The goal is a density of 9.02 g/cm³ for MoN (P6_3/mmc), within 0.01 g/cm³. We vary the strain along [1-100] under uniaxial stress and calculate each setting with PET-OMat-S in UPET 0.3.1. Only 0, +0.8, +1.6 and +2.4 % are available as settings for the runs.

At 0 %, the first calculation yields 9.05 g/cm³.

With the value too high, we turn to +0.8 %, because stretching a crystal usually lowers its density. This run gives 9.01 g/cm³.

This meets the target of 9.02 g/cm³ within the tolerance, which ends the search after two runs.